The task is to find, among 11 crystals that contain magnesium, a crystal with a band gap of 0.474 eV within 0.090 eV. We calculate one candidate after another with WC, using FLEUR MaX-R8.1. The calculations use crystal structures that we relax beforehand with r2SCAN. We already know the mean atomic mass of all candidates, as the following table shows.

| candidate | mean atomic mass (u) |
|---|---|
| Y3MgO (Pm-3m) | 61 |
| Mg4TeSe3 (Pm-3m) | 58 |
| MgCdS2 (P-3m1) | 50 |
| MgZn3SeS3 (P3m1) | 49 |
| Mg2TeSe (R-3m) | 64 |
| CaMg2Bi2 (P-3m1) | 101 |
| MgZrN2 (P3m1) | 36 |
| Mg3ZnSe4 (P-43m) | 57 |
| KMgF3 (cubic perovskite) | 24 |
| MgSn2Pb3Se6 (P3m1) | 113 |
| MgSn (rock salt) | 72 |

To choose the next candidate, I rely on earlier results for crystals that contain magnesium: those with a higher mean atomic mass mostly have a smaller band gap.

We start with MgSn2Pb3Se6, whose band gap comes out at 0.000 eV. With the result below the target, we turn to a lower mean atomic mass. The candidate CaMg2Bi2 has a mean atomic mass of 101 u and gives 0.485 eV. The result falls within the tolerance, so this is the crystal the search is after.